## Finding a crystal with a chosen shear modulus among crystals of space group Pmmm

Which of these 10 crystals of space group Pmmm has a shear modulus of 69.44 GPa, within 2.00 GPa? I calculate the shear modulus one candidate at a time, with MACE-MPA-0 in MACE 0.3.16. Known volumes per atom of the candidates, from earlier calculations:

| candidate | volume per atom (Å³) |
|---|---|
| Ni2PdPt | 13.3 |
| FePd3 | 14.8 |
| ScTaGa2 | 17.3 |
| CoNiPt2 | 13.5 |
| MnCoPt2 | 14.1 |
| CoNiW2 | 13.2 |
| Co3Pd3Mo2 | 13.5 |
| ScVGa2 | 16.3 |
| ScNbGa2 | 17.3 |
| Ti3NbN4 | 9.9 |

Earlier results for crystals of space group Pmmm show that those with a larger volume per atom mostly have a lower shear modulus. I use this to choose candidates. I start with MnCoPt2. Its shear modulus comes out at 88.10 GPa. The result is above the target, so the next pick has a larger volume per atom. That is ScVGa2, with 16.3 Å³, and it gives 49.89 GPa. A linear estimate gives a volume per atom of about 15.2 Å³. Among the remaining candidates, FePd3 is closest with 14.8 Å³. It gives 60.17 GPa. The search did not find the crystal. I expect its volume per atom to be between 14.1 Å³ and 14.8 Å³, given the results so far and the rule that guided the search. No untried candidate lies in that window. The nearest was FePd3, at 60.17 GPa.